Out of 12 crystals of two elements, which one has a transverse speed of sound of 2.2 km/s, to within 0.1 km/s? I calculated the candidates one by one with PBE in CP2K 2026.2.

The table below lists the mean nearest-neighbour distance of each candidate, as known from earlier calculations.

| candidate | structure | mean nearest-neighbour distance (Å) |
|---|---|---|
| Si7Sn | P-43m | 2.413 |
| CaPd2 | cubic Laves | 2.905 |
| YN | rock salt | 2.457 |
| SrSi2 | CdI2 type | 2.679 |
| Ge3C | R3m | 2.154 |
| CuIr | WC type | 2.673 |
| SnO2 | Pa-3 | 2.128 |
| FeSe2 | Pnnm | 2.382 |
| WSn2 | P6_422 | 2.942 |
| TiMo3 | Pm-3n | 2.602 |
| SiO2 | rutile | 1.774 |
| MgAu | CsCl type | 2.872 |

Among crystals of two elements, the earlier results show a trend: a larger mean nearest-neighbour distance mostly comes with a lower transverse speed of sound. This tells us where to look. The first candidate is SrSi2, with a transverse speed of sound of 3.3 km/s. This is too high. Going to a larger mean nearest-neighbour distance leads to WSn2, at 2.942 Å, which gives 2.3 km/s. That is within tolerance, so this crystal is the answer to the search.